The task in this exercise is to find the pressure that brings the mean nearest-neighbour distance of CuO (rock salt) to 2.0882 Å, to within 0.0020 Å, using PBEsol as implemented in the unnamed code. Calculations are available only at the following settings: 0, 4, 8, 12 and 16 GPa.

At 16 GPa, the first result is 2.0415 Å. Recall that pressure usually brings the atoms closer together. The value so far being too low, the next run takes 12 GPa, and the result is 2.0516 Å. Drawing a straight line through the last two points gives an estimate of about -2.5 GPa. We run the nearest setting, 0 GPa, and get 2.0875 Å. With 2.0875 Å at 0 GPa, the target is met. In total, three runs were needed.